How the biaxial strain in the (111) plane sets the strain normal to the plane of CdTe (zinc blende)

Using WC in GPAW 26.7.0, we will search for the biaxial strain in the (111) plane at which the strain normal to the plane of CdTe (zinc blende) comes to -0.701 %, allowing a deviation of 0.200 %. Before you choose, check which settings are available. The calculations exist only for -2, -1, +1 and +2 %.

At +2 %, the first run comes out at -1.639 %. So far the value is too low. Since a crystal that is stretched in a plane usually gets thinner across it, the next setting should lie on the side this points to, so we try +1 %. It gives -0.830 %. Since this lies within the tolerance, no further runs are needed.